The task is to find which of 12 crystals that contain cadmium comes to a maximum zone-centre phonon frequency without LO shift of 161 cm⁻¹, allowing 10 cm⁻¹. The candidates are calculated with PET-MAD-S 1.6 in UPET 0.3.1, one at a time. Each candidate's mean atomic mass is known in advance and appears in the table below.

| candidate | mean atomic mass (u) |
|---|---|
| CdSnS2 (P4/mmm) | 74 |
| Rb2CdPbF6 (P4/mmm) | 60 |
| Cd2Pt (antifluorite) | 140 |
| Li6CdCl8 (Fm-3m) | 29 |
| CdHgAsBr (R3m) | 117 |
| Cd4HgTe5 (I-4) | 129 |
| Cd5Hg3SeS7 (P3m1) | 92 |
| Cd3PbSeS3 (P3m1) | 90 |
| Zn2Cd2Te3Se (R3m) | 102 |
| Li2MgCd (P6_3/mmc) | 38 |
| Zn3CdS4 (P3m1) | 55 |
| CdAg2Au (P-3m1) | 131 |

Earlier results for crystals that contain cadmium show that those with a higher mean atomic mass mostly have a lower value of the maximum zone-centre phonon frequency without LO shift. This was used to guide the choice of candidates.

For the first candidate, Cd3PbSeS3, the calculated maximum zone-centre phonon frequency without LO shift is 291 cm⁻¹. The value is too high. The next choice is therefore Cd2Pt, which has a higher mean atomic mass of 140 u, and its result is 136 cm⁻¹. A linear estimate points to a mean atomic mass of about 132 u. Among the remaining crystals, CdAg2Au is closest (131 u). For it, 156 cm⁻¹ is found. This is within the tolerance of the target, so this crystal is the one that was looked for.